Calculations with PBE in VASP are used to identify which of 16 crystals that contain sulfur reaches a mean nearest-neighbour distance of 2.755 Å, within 0.040 Å. The candidates are treated one at a time. The mean atomic mass is already known for each candidate and is listed in the following table.

| candidate | mean atomic mass (u) |
|---|---|
| ZnHgS2 (Cm) | 83 |
| VMoS5 (I4mm) | 44 |
| CaTiSO2 (P3m1) | 30 |
| RbNa2S3 (Amm2) | 38 |
| LaCeTa2S2 (P4mm) | 118 |
| CdSO4 (Pmn2_1) | 35 |
| CdS (R3m) | 72 |
| NbTeS (F-43m) | 84 |
| BaSrPb2S4O16 (Pm) | 43 |
| Cu2BiSbS4 (P2_1/m) | 73 |
| WMoS6 (P4mm) | 59 |
| KAg2SbS4 (I-42m) | 63 |
| SnS2 (Fd-3m) | 61 |
| Ge4Te2SeS (C2/m) | 82 |
| LiCrSeS (R3m) | 42 |
| Ag2Sb2Te3S3 (Cm) | 94 |

Previous results for crystals that contain sulfur reveal that the mean atomic mass and the mean nearest-neighbour distance tend to rise together, those with a higher mean atomic mass mostly having a larger mean nearest-neighbour distance. This helps to narrow the search.

Calculated first, ZnHgS2 has a mean nearest-neighbour distance of 2.416 Å.

The result falls short of the target, and the search turns to a higher mean atomic mass. The choice is LaCeTa2S2, at 118 u, which yields 2.764 Å.

This crystal fulfils the requirement, and no further candidates need to be examined.